## Finding a match for a given change in volume per atom in point defects in crystals that contain indium

Task: find which of 9 point defects in crystals that contain indium has a change in volume per atom of 0.8 %, within 0.1 %. The change in volume per atom is calculated for one candidate at a time, with PET-OMat-S+D3(BJ) in UPET.

Distance to the site's neighbours for each candidate, known from earlier calculations:

| candidate | crystal structure | defect | mean distance to neighbours (Å) |
|---|---|---|---|
| GaInP2 | P3m1 | Fe-doped, cell of 36 atoms | 2.3306 |
| Al2InN3 | P3m1 | Cd-doped, cell of 36 atoms | 2.2442 |
| GaInSeS | P-6m2 | Mg-doped, cell of 32 atoms | 2.5860 |
| ScAlIn2O6 | P-6m2 | N-doped, cell of 30 atoms | 1.9791 |
| Ga2In3P5 | I-4m2 | 10% Te | 2.7576 |
| GaIn3P4 | R3m | Pb-doped, cell of 32 atoms | 2.6219 |
| NbInO4 | P2/c | Ga-doped, cell of 24 atoms | 2.0553 |
| Ga3In2As5 | R3m | Cd-doped, cell of 30 atoms | 2.5905 |
| In4As3P | P-43m | Ge-doped, cell of 32 atoms | 2.6074 |

Earlier results on point defects in crystals that contain indium are used here. In that group, the change in volume per atom is mostly larger where the distance to the site's neighbours is larger. First candidate: Ga2In3P5 with 10% Te. Its change in volume per atom is 4.1 %. The result is above target. We move to a smaller distance to the site's neighbours and pick Fe-doped GaInP2 (2.3306 Å). Result: −0.7 %. Too low. We choose Mg-doped GaInSeS, with a larger distance to the site's neighbours of 2.5860 Å. It gives −0.6 %. Too low, so we look for a larger distance to the site's neighbours. Pb-doped GaIn3P4 has 2.6219 Å. It gives 0.9 %. That matches the target of 0.8 %. This is the crystal sought.